This entry searches 12 crystals of three elements for a maximum zone-centre phonon frequency without LO shift of 180.1 cm⁻¹. A deviation of 20.0 cm⁻¹ is accepted. Each candidate is calculated in turn with PET-MAD-S 1.6 in UPET 0.3.1. Already known for all candidates is the mean atomic mass. It appears in the table.

| candidate | mean atomic mass (u) |
|---|---|
| Ga3Pd4Si (R3) | 83 |
| Si4PbC5 (R3m) | 38 |
| Al2CdCu (P-3m1) | 57 |
| Si4GeC3 (P-43m) | 28 |
| NbVN2 (Pmm2) | 43 |
| SrAl2Ga2 (Imm2) | 56 |
| LaSeBr (Pnma) | 99 |
| Zn2TeS (P3m1) | 73 |
| CuAg2Sn (Pmn2_1) | 99 |
| VWN2 (P-6m2) | 66 |
| Al3Cu3Ag (R3m) | 54 |
| Ti3CN2 (C2/m) | 31 |

Among crystals of three elements, a higher mean atomic mass mostly goes with a lower maximum zone-centre phonon frequency without LO shift. This rule comes from earlier results. It is used to pick the next candidate.

The first candidate is Zn2TeS. Its maximum zone-centre phonon frequency without LO shift comes out as 291.1 cm⁻¹. This is above the target. The next candidate should have a higher mean atomic mass. The choice is Ga3Pd4Si (83 u), which gives 317.7 cm⁻¹. The step to Ga3Pd4Si went the wrong way. The rule of thumb does not always hold. The mean atomic mass is one factor among others. A result above the target calls for a crystal with a higher mean atomic mass. The next candidate, LaSeBr (99 u), gives 169.5 cm⁻¹. This crystal is the one that was looked for.